**Electron–phonon coupling constant as a selection criterion for crystals of space group P4mm that contain germanium**

Among 11 crystals of space group P4mm that contain germanium, one is sought whose electron–phonon coupling constant lies within 0.02 of 0.43. The electron–phonon coupling constant is obtained candidate by candidate from PBEsol calculations in the unnamed plane-wave code.

Values of the Drude plasma energy from earlier calculations are given for each candidate in the table below.

| candidate | Drude plasma energy (eV) |
|---|---|
| TiTaGe2 | 5.39 |
| HfTaV2Ge2 | 3.60 |
| Ni2Pt2SiGe | 3.54 |
| Zr2Ti2SiGe | 3.54 |
| Mo2Si3Ge | 2.31 |
| WMoSi3Ge | 2.54 |
| TiTaV2Ge2 | 3.70 |
| Pt2SiGe | 4.57 |
| NbWSi3Ge | 3.66 |
| TiWGe2 | 5.07 |
| Ni2Pd2SiGe | 3.47 |

Among crystals of space group P4mm that contain germanium, a higher Drude plasma energy has mostly gone with a larger electron–phonon coupling constant in earlier results, and the choice is guided by this. For HfTaV2Ge2, the first candidate, the electron–phonon coupling constant comes out at 0.31. With the result below the target, Pt2SiGe follows, having a Drude plasma energy of 4.57 eV, which is higher. Its result is 0.20. With Pt2SiGe, the search moves away from the target despite the rule of thumb, indicating that more than the Drude plasma energy matters. With the result below the target, TiTaGe2 follows, having a Drude plasma energy of 5.39 eV, which is higher. Its result is 0.44. The crystal sought is TiTaGe2: its value of 0.44 meets the target of 0.43, reached after three runs.